### Finding the strain along [100] under uniaxial stress that gives Ba3Ti2SnO9 (Cmmm) the wanted density

This memo tracks a search on Ba3Ti2SnO9 (Cmmm). The strain along [100] under uniaxial stress is varied until the density is 6.48 g/cm³ within 0.01 g/cm³. All runs use r2SCAN in VASP 6.6.1. The calculations cover -2.4, -1.2, 0, +1.2 and +2.4 %. No other settings are available.

First run, at -2.4 %: 6.53 g/cm³. Current result: too high. From physics, stretching a crystal usually lowers its density. So the search moves to 0 %. Result: 6.45 g/cm³. By a straight line through the last two results, the target lies at about -0.9 %. Closest setting: -1.2 %. It gives 6.49 g/cm³. That meets the target of 6.48 g/cm³ within the tolerance. No further runs are needed.